Biaxial strain in the (0001) plane as a control on the density of SiSn (R3m)

To determine the biaxial strain in the (0001) plane that gives SiSn (R3m) a density of 4.57 g/cm³ (within 0.01 g/cm³), I performed calculations with PET-OMat-S in UPET. The available data are limited to the settings -3, -2, -1 and 0 %.

The run at 0 %, with which I began, gives 4.36 g/cm³. The value so far is too low. Since stretching a crystal usually lowers its density, I move to −1 %, which gives 4.43 g/cm³. A straight line through the last two runs reaches the target at about −3.0 %. The nearest available setting is −3 %, and there I obtain 4.57 g/cm³. This lies within the tolerance of the target, so I end the search here, after three runs.